The aim here is to find the strain along [0001] under uniaxial stress that gives ZnCdSeS (P3m1) a volume per atom of 23.816 Å³, within 0.010 Å³. I ran the calculations with r2SCAN in GPAW. The settings are limited to -2.4, -1.6, -0.8 and 0 %, so any run has to use one of them.

I started at 0 %, which gave 23.852 Å³. The value so far is too high. Since stretching a crystal usually gives it more volume, I moved to -1.6 %, which gave 23.718 Å³. A linear estimate from the last two runs points to about -0.43 %. I used -0.8 %, the closest available setting, and it gave 23.784 Å³. No setting met the tolerance. The target of 23.816 Å³ lies between the results for -0.8 % and 0 %, which are neighbouring settings, but neither result is close enough. The closer of the two is -0.8 %, at 23.784 Å³. A straight line between the two results reaches the target at about -0.42 %.